We seek the biaxial strain in the (0001) plane for which the calculated volume per atom of LuBO3 (R-3c) equals 11.46 Å³ within 0.01 Å³. All runs use CHGNet 0.3.0 in the chgnet package. Runs can be carried out at -2, -1, 0, +1 and +2 %, and at no other setting.

We begin at 0 %, which yields 11.33 Å³. The current value is too low, and stretching a crystal usually gives it more volume. Accordingly, +1 % is chosen next. It gives 11.40 Å³. From a linear estimate based on the last two runs, the target should be reached at roughly +1.9 %. The nearest available setting is +2 %, so the next run is made there. It gives 11.46 Å³. This agrees with the target of 11.46 Å³ to within the tolerance, which ends the search after three runs.

In order of execution, the runs described above are as follows.

```
strain (%)  volume per atom (Å³)
0                          11.33
1                          11.40
2                          11.46
```